This brief records a search among 16 crystals that contain platinum for a density of 13.20 g/cm³ (tolerance 0.30 g/cm³). Each candidate is calculated in turn with CP2K at the PBEsol level.

Known values of mean atomic mass for the candidates are listed in the following table.

| candidate | structure | mean atomic mass (u) |
|---|---|---|
| NiPtSiGe | Pmn2_1 | 88.6 |
| NiCu7Ag2Pt2 | Pmmm | 92.5 |
| LiCdPtSn | F-43m | 108.3 |
| CoNi2PtB4 | Pm | 51.8 |
| Pt3Ir | P-6m2 | 194.4 |
| Pt2SiGe | Pmc2_1 | 122.7 |
| CuPtMo2 | Pmm2 | 112.6 |
| Hf4PdPt3Ge4 | P-43m | 141.3 |
| PdPtSi2 | P2_1/m | 89.4 |
| PtGe3S4 | Pmmm | 67.7 |
| Pt8Si7Ge | Pm | 114.4 |
| PtSnSe2S2 | Imm2 | 89.3 |
| PtIrSi2 | Pm | 110.9 |
| Pt2Pb3SeS4 | Cm | 121.9 |
| Co3PtSi2Ge2 | Pm | 71.7 |
| CoPtRuSi6 | I4mm | 58.2 |

The selection is guided by a trend seen in earlier results for crystals that contain platinum: those with a higher mean atomic mass tend to have a higher density.

1. The search starts with NiCu7Ag2Pt2, and the result is 11.83 g/cm³.
2. The result is too low, so a crystal with a higher mean atomic mass is taken next: PtIrSi2, with a mean atomic mass of 110.9 u. It gives 12.64 g/cm³.
3. A straight line through the last two results puts the target at a mean atomic mass of about 123.6 u. Of the remaining candidates, Pt2SiGe comes closest (122.7 u), and it gives 12.92 g/cm³.

This candidate satisfies the target within the tolerance, which completes the search after three runs.